Using rigid-ion Morse in LAMMPS, runs at several settings of the strain along [11-20] under uniaxial stress are made until the volume per atom of ZnSiO3 (R32) lies within 0.010 Å³ of 9.030 Å³. Calculations are available only at 0, +1.5, +3 and +4.5 %.

The first run, at 0 %, gives 8.954 Å³. It is known that stretching a crystal usually gives it more volume. With the value so far too low, the search moves to +1.5 %, which yields 9.008 Å³. The change was in the right direction, though too small, so +3 % is tried next, with 9.068 Å³. Since 9.030 Å³ falls between the results for the neighbouring settings +1.5 % and +3 %, and neither result is within the tolerance, no setting is accepted. The closest is +1.5 %, with 9.008 Å³. A straight line through both results meets the target at about +2.1 %.

The complete sequence of runs described above is given in the following table.

```
strain (%)  volume per atom (Å³)
0                          8.954
1.5                        9.008
3                          9.068
```